### Which strain along [001] under uniaxial stress sets the volume per atom of Mo2SbS2 (P2_1/m) to a given value

For Mo2SbS2 (P2_1/m), I searched for the strain along [001] under uniaxial stress that gives a volume per atom of 19.032 Å³ within 0.010 Å³, using PBE in VASP. There are no runs outside -3, -2, -1 and 0 %, so intermediate settings cannot be checked.

Starting at 0 % gives 19.321 Å³. The last value is too high, and stretching a crystal usually gives it more volume. The next setting is therefore −2 %, with a result of 19.126 Å³. A straight-line estimate through the last two runs gives about −3.0 %. Running the nearest setting, −3 %, yields 19.026 Å³. That is within the tolerance of the target, so the search stops here after three runs.

The table below lists every run from this procedure in the order it was carried out.

```
strain (%),volume per atom (Å³)
0,19.321
-2,19.126
-3,19.026
```